### Searching among point defects in crystals that contain sulfur for a given change in volume per atom

To find which of 9 point defects in crystals that contain sulfur has a change in volume per atom of −1.41 % within 0.20 %, candidates are calculated one at a time with rVV10 in VASP.

Earlier calculations provide the distance to the site's neighbours for all candidates, shown in the table.

\begin{tabular}{lrrr}
\hline
candidate & crystal structure & defect & mean distance to neighbours (Å) \\
\hline
HfS2 & CdI2 type & Gd-doped, cell of 27 atoms & 2.7272 \\
SnS2 & P6\_3mc & 5.56\% Se & 2.6018 \\
S & P3\_221 & Co-doped, cell of 27 atoms & 2.1848 \\
Mo2TeSeS2 & P3m1 & Sb-doped, cell of 36 atoms & 2.6988 \\
Zr2TeSe2S & P3m1 & Ta-doped, cell of 24 atoms & 2.6658 \\
WMoTe2S2 & P-6m2 & P-doped, cell of 24 atoms & 2.4877 \\
NbVS4 & P-6m2 & W-doped, cell of 24 atoms & 2.4465 \\
TaWSe3S & P3m1 & Fe-doped, cell of 24 atoms & 2.4772 \\
PtSnS4 & P-3m1 & Sb-doped, cell of 24 atoms & 2.6459 \\
\hline
\end{tabular}

Earlier results for point defects in crystals that contain sulfur show that those with a larger distance to the site's neighbours mostly have a larger change in volume per atom. This guides the choice of the next candidate.

The calculation for Gd-doped HfS2, the first candidate, gives 1.12 %.

Since the value is too high, the search turns to a smaller distance to the site's neighbours, choosing Fe-doped TaWSe3S (2.4772 Å). It gives −0.67 %.

Too high, so W-doped NbVS4 is tried next, with a smaller distance to the site's neighbours of 2.4465 Å. Its result is −1.04 %.

The result is above the target. The next candidate, Co-doped S, has a smaller distance to the site's neighbours of 2.1848 Å and gives −1.47 %.

With this result the target is met, and the search among the crystals is complete.